We want the band gap of SiS2 (Ibam) at 3.193 eV, within 0.004 eV, and need the biaxial strain in the (001) plane that gets us there. Method: r2SCAN+D4, program: the unnamed code. The available settings are limited to 0, +0.8, +1.6 and +2.4 %, and the answer must be sought among these.

We started at 0 % and got 3.167 eV.

First run was at the edge of the available settings, and the value fell short. That leaves only settings on one side to try. Running +0.8 % next: 3.194 eV.

Close enough to 3.193 eV, so we're done.